Using rev-vdW-DF2 in VASP, we calculate the ionisation energy of 9 single layers one at a time until one comes to 6.424 eV, within 0.060 eV.

From earlier calculations, the band gap of each candidate is already known, and the table below lists these values.

| candidate | band gap (eV) |
|---|---|
| AlCl3 | 5.527 |
| Na2ReI6 | 0.849 |
| SbAsO4 | 3.461 |
| Pt2Se3S | 1.355 |
| CrCl3 | 1.774 |
| Hf3Se5S | 0.629 |
| TlAuI4 | 0.696 |
| Hg4TeSO8 | 2.080 |
| HfSe2 | 0.546 |

For single layers, earlier results suggest that the ionisation energy is mostly higher where the band gap is larger. We let this guide the search. We start with HfSe2, which gives 5.687 eV. Since this falls short, the next candidate should have a larger band gap. We take Hg4TeSO8, with 2.080 eV, and get 7.171 eV. A straight line through the last two results puts the target at a band gap of about 1.308 eV. Of the candidates left, Pt2Se3S comes nearest (1.355 eV), and it gives 5.987 eV. The straight line through the last two results meets the target at a band gap of about 1.623 eV, so CrCl3, with 1.774 eV, comes next. It gives 6.767 eV. No untried candidate has a band gap between 1.355 eV and 1.774 eV, which is where the results so far and the search rule place the wanted crystal. The search therefore closes here, after four runs, with CrCl3's 6.767 eV as the closest result.